Using r2SCAN in the unnamed code, I search for the biaxial strain in the (001) plane that gives Al4SbAs3 (P-43m) a mean nearest-neighbour distance of 2.5059 Å, with a tolerance of 0.0010 Å. The workflow only runs at a fixed set of settings, so I can choose among -0.75, 0, +0.75 and +1.5 % and no other values.

I start at 0 %, which gives 2.4993 Å. So far the result has been too low. Stretching a crystal usually moves its atoms apart, which is why I chose +1.5 % for the next run. The result was 2.5120 Å.

The straight line through the last two results crosses the target at about +0.78 %. At the nearest setting, +0.75 %, I get 2.5056 Å. The search is complete after three runs, as the result falls within the tolerance.